# Screening crystals of two elements for a target minimum optical phonon frequency

In this section, 9 crystals of two elements were searched for one with a minimum optical phonon frequency of 527 cm⁻¹ to within 3 cm⁻¹. The runs were made one after another with PBEsol in VASP. Earlier calculations had already given the volume per atom for every candidate. These values are collected below.

\begin{tabular}{lrr}
\hline
candidate & structure & volume per atom (Å³) \\
\hline
CoPt & C2/m & 12.916 \\
Ta3Sb & Pm-3n & 18.007 \\
FePd3 & Cu3Au type & 13.993 \\
BaSe3 & P-42\_1m & 26.943 \\
TiB2 & P6/mmm & 8.383 \\
Ni2Pd & CdI2 type & 11.995 \\
Ag3As & Pmm2 & 17.119 \\
ZrHf & R-3m & 21.864 \\
Ni3Ag & Cmmm & 11.970 \\
\hline
\end{tabular}

Earlier results for crystals of two elements had shown that those with a larger volume per atom mostly had a lower minimum optical phonon frequency, and this guided the choice.

A first calculation, for Ag3As, gave a minimum optical phonon frequency of 58 cm⁻¹. As the value was below the target, TiB2 was calculated next, having a smaller volume per atom, 8.383 Å³. It gave 526 cm⁻¹. This crystal was therefore the one sought, and the search ended after two runs.